## Finding the thickness of a film with (11-20) faces that gives GaIn2P3 (P3m1) a set mean nearest-neighbour distance

Question: at which thickness of a film with (11-20) faces does the mean nearest-neighbour distance of GaIn2P3 (P3m1) reach 2.408 Å, within 0.001 Å? Answered with MACE-MPA-0+D3(BJ) calculations in MACE. Runs are limited to 4.1, 6.1, 8.1 and 10.1 Å.

First run at 6.1 Å: 2.433 Å. The value is above the target, and the direction is not yet known. Second run at 8.1 Å gives 2.434 Å. The last step moved away from the target, so 4.1 Å, on the other side, is next. It gives 2.408 Å. This meets the target within the tolerance, and no further runs are needed.

All runs described above are listed below in the order in which they were made.

```
thickness (Å),mean nearest-neighbour distance (Å)
6.1,2.433
8.1,2.434
4.1,2.408
```